We sought the pressure at which the volume per atom of Sc6InN7 (R-3m) reached 11.185 Å³ to within 0.020 Å³, using PBEsol calculations in VASP 6.6.1. The search was limited to the settings for which runs were possible, namely 0, 2, 4 and 6 GPa.

At 0 GPa, the first result was 11.390 Å³.

The result so far was too high. It is known that pressure lowers the volume per atom, so 4 GPa was chosen next and gave 11.182 Å³. That result lay close enough to the target of 11.185 Å³, so no further runs were made.